Target density within a set of crystals that contain cobalt

This section searches 12 crystals that contain cobalt for one with a density of 8.4 g/cm³ within 0.2 g/cm³. Each candidate's density is calculated in turn with PET-OMat-S, using UPET. The mean atomic mass is already known for every candidate and is listed below.

```json
[
  {"candidate": "Ti3CoNi4Si4", "structure": "Pm", "mean atomic mass (u)": 45.80},
  {"candidate": "VFeCoGe", "structure": "F-43m", "mean atomic mass (u)": 59.59},
  {"candidate": "Co3Cu4", "structure": "R-3m", "mean atomic mass (u)": 61.57},
  {"candidate": "Fe2Co2Ni2PdPt", "structure": "Pmmm", "mean atomic mass (u)": 81.06},
  {"candidate": "MnFe2Co5Pt2", "structure": "P4mm", "mean atomic mass (u)": 85.15},
  {"candidate": "CoNiPd2", "structure": "Pmmm", "mean atomic mass (u)": 82.62},
  {"candidate": "MnCoS", "structure": "half-Heusler", "mean atomic mass (u)": 48.64},
  {"candidate": "Fe2CoNi", "structure": "P4mm", "mean atomic mass (u)": 57.33},
  {"candidate": "YCoAgB2", "structure": "I-4m2", "mean atomic mass (u)": 55.47},
  {"candidate": "Co2NiTe4", "structure": "spinel", "mean atomic mass (u)": 98.14},
  {"candidate": "Hf3ZnGa3Co2", "structure": "P-6", "mean atomic mass (u)": 103.10},
  {"candidate": "Al3CoNiRu", "structure": "P3m1", "mean atomic mass (u)": 49.94}
]
```

In earlier work on crystals that contain cobalt, those with a higher mean atomic mass were mostly found to have a higher density. Candidates are picked with this in mind.

The search starts with MnFe2Co5Pt2, which gives 11.5 g/cm³. With the value above the target, a candidate with a lower mean atomic mass is needed, and Al3CoNiRu (49.94 u) gives 6.7 g/cm³. A straight line through the two most recent results gives an estimated mean atomic mass of 62.41 u for the target. Co3Cu4, whose mean atomic mass of 61.57 u is the nearest available, gives 9.0 g/cm³. Linear estimate from the last two results: mean atomic mass about 58.54 u. Closest remaining candidate: VFeCoGe, at 59.59 u. Result: 8.3 g/cm³. This meets the target of 8.4 g/cm³ to within tolerance, and the search among the crystals ends.